Finding the share of Sn replaced by Ge that gives LiSnNO (Pca2_1) the formation energy we want

The question here is simple: which share of Sn replaced by Ge gives LiSnNO (Pca2_1) a formation energy of -1.20 eV/atom, to within 0.02 eV/atom? We answer it step by step with PBEsol calculations in ABINIT. Each calculation has to use one of the settings listed here: 0, 25, 50, 75 and 100 %.

At 100 %, the first run comes out at -1.27 eV/atom. Because the first run was already at an extreme setting and came out too low, only settings in the other direction remain. We therefore move to 50 %, which gives -1.11 eV/atom. A linear estimate from the last two runs points to about 78 %. The nearest setting we can use is 75 %, and it gives -1.19 eV/atom. This is near enough to -1.20 eV/atom, so we stop after three runs.